# Screening crystals that contain oxygen for a target volume per atom

Target: a volume per atom of 11.291 Å³, within 0.200 Å³. Candidates: 10 crystals that contain oxygen. Method: PBEsol in VASP, one candidate per run.

We already know the mean atomic mass of all candidates. The table shows it.

<table>
<tr><th>candidate</th><th>mean atomic mass (u)</th></tr>
<tr><td>BaSrTiPbO6 (F-43m)</td><td>57.6</td></tr>
<tr><td>HfSn3O8 (Amm2)</td><td>55.2</td></tr>
<tr><td>Sc2ZnGeO6 (P-6m2)</td><td>32.4</td></tr>
<tr><td>Ti2O3 (R3m)</td><td>28.7</td></tr>
<tr><td>WSiO5 (Pm)</td><td>41.7</td></tr>
<tr><td>TaNbO4F2 (Pmmm)</td><td>47.0</td></tr>
<tr><td>Pb2BiPO6 (P4/mmm)</td><td>75.0</td></tr>
<tr><td>Li3TaNb2O9 (Cm)</td><td>35.4</td></tr>
<tr><td>Ga2HgPb2O6 (R-3m)</td><td>77.3</td></tr>
<tr><td>BaMn4O8 (R-3m)</td><td>37.3</td></tr>
</table>

For crystals that contain oxygen, mean atomic mass and volume per atom mostly rise together in earlier results. A higher mean atomic mass therefore suggests a larger volume per atom.

The search begins with Li3TaNb2O9, which gives 12.270 Å³. Too high, so a crystal with a lower mean atomic mass is tried: Ti2O3, at 28.7 u, which gives 10.745 Å³. Linear estimate: a mean atomic mass of about 31.1 u. Nearest remaining candidate: Sc2ZnGeO6, at 32.4 u. Result: 11.273 Å³. It meets the target within the tolerance. The search ends after three runs.